We determine the biaxial strain in the (001) plane at which the volume per atom of BaZrTe6 (Amm2) reaches 30.2 Å³ to within 0.1 Å³, using PBE+D3(BJ) calculations performed with GPAW 26.7.0. The available runs are restricted to settings of -0.75, 0, +0.75 and +1.5 %.

At +0.75 %, the first result is 30.5 Å³.

The value obtained so far is too high. Since stretching a crystal usually gives it more volume, the next run used -0.75 %, which gave 29.9 Å³.

A linear estimate from the last two runs gives about 0.00 %. The nearest setting that can be used is 0 %, yielding 30.2 Å³.

This value lies within the tolerance, and the search therefore ends after three runs.